Identification of a crystal with a target minimum optical phonon frequency among crystals of space group R3 that contain nitrogen

Which of 12 crystals of space group R3 that contain nitrogen has a minimum optical phonon frequency of 177 cm⁻¹, within 5 cm⁻¹, was determined by calculating the minimum optical phonon frequency of the candidates one by one with PET-OMat-S in UPET 0.3.1.

Values of the bulk modulus are available from earlier calculations for all candidates and are collected in the following table.

```
candidate,bulk modulus (GPa)
B6PN5,301
ZrHfMo4N6,291
Ti3Si3N8,196
Si3Pb3N8,132
TaWMoN3,358
Hf3Si3N8,160
ScAl5N6,176
Al2Ga3InN6,165
In8AsN7,98
Zr3Si3N8,148
Si3Ge3N8,217
AlGa5N6,172
```

For crystals of space group R3 that contain nitrogen, earlier results indicate that the minimum optical phonon frequency is mostly higher when the bulk modulus is higher. This relation was applied in selecting the candidates. For Ti3Si3N8, the first candidate, the minimum optical phonon frequency was calculated as 122 cm⁻¹. This result is too low, so a crystal with a higher bulk modulus was chosen next: Si3Ge3N8, whose bulk modulus is 217 GPa. It gave 169 cm⁻¹. As the value was too low, ZrHfMo4N6 was taken next because of its higher bulk modulus of 291 GPa. A value of 130 cm⁻¹ was obtained. The value for ZrHfMo4N6 runs against the assumed trend and lies further from the target, which shows that more than the bulk modulus is involved. Further candidates were considered. Since the value fell short of the target, TaWMoN3, with a higher bulk modulus of 358 GPa, was calculated next, yielding 179 cm⁻¹. Agreement within the tolerance was thereby obtained, and the search among the crystals was ended after four runs.